# A search over the biaxial strain in the (11-20) plane for a target volume per atom of AlP (NiAs type)

At which biaxial strain in the (11-20) plane does AlP (NiAs type) attain a volume per atom of 15.610 Å³ within 0.020 Å³? I address this question with r2SCAN in VASP 6.6.1. The settings available to me were -2.25, -1.5, -0.75 and 0 %, and I have no results in between.

The initial run at 0 % gives a value of 15.927 Å³. At this point my result was too high. It is known that stretching a crystal usually gives it more volume, so the next setting I chose was -1.5 %, and it yielded 15.616 Å³. With 15.616 Å³ at -1.5 %, the target of 15.610 Å³ is reached after two runs.